This entry documents a search among 12 films that contain tin for a surface energy of 1.050 J/m² (tolerance 0.050 J/m²), evaluating candidates individually with PBE in the unnamed plane-wave code.

Earlier calculations give the following values of mean nearest-neighbour distance for the candidates.

| candidate | crystal structure | film | mean nearest-neighbour distance (Å) |
|---|---|---|---|
| Si3Sn2Pb3(11-20) | P3m1 | 6.6 Å | 2.6919 |
| PtSi2SnC2(010) | Imm2 | 6.5 Å | 1.9740 |
| SnPb3Te3Se(110) | P4/mmm | 12.9 Å | 3.0234 |
| NiAuSn8(010) | C222 | 17.5 Å | 2.7359 |
| La2NiSnO6(010) | P2_1/c | 11.6 Å | 2.1177 |
| SnGeSiC(11-20) | R3m | 9.4 Å | 2.0698 |
| SnS2(110) | I-42d | 10.9 Å | 2.3761 |
| NiCuAgSn(110) | F-43m | 4.4 Å | 2.6165 |
| MgSnO3(11-20) | R-3 | 8.0 Å | 2.0235 |
| GeSnO4(010) | Cmmm | 13.3 Å | 1.9544 |
| Mg2Zn3SnSe3S3(10-10) | P31m | 12.1 Å | 2.4347 |
| NiRuSiSn(100) | Pmn2_1 | 3.7 Å | 2.3738 |

The choice of candidate is guided by earlier results for films that contain tin: where the mean nearest-neighbour distance is larger, the surface energy is mostly lower.

For NiAuSn8(010), the first crystal calculated, the surface energy is 0.329 J/m².

Too low, so the search moves to a smaller mean nearest-neighbour distance. La2NiSnO6(010), with 2.1177 Å, gives 0.977 J/m².

A linear estimate from the last two results places the target near a mean nearest-neighbour distance of 2.0481 Å. The closest remaining candidate is SnGeSiC(11-20), at 2.0698 Å, which yields 1.038 J/m².

This crystal is the one that was sought, and the search ends here.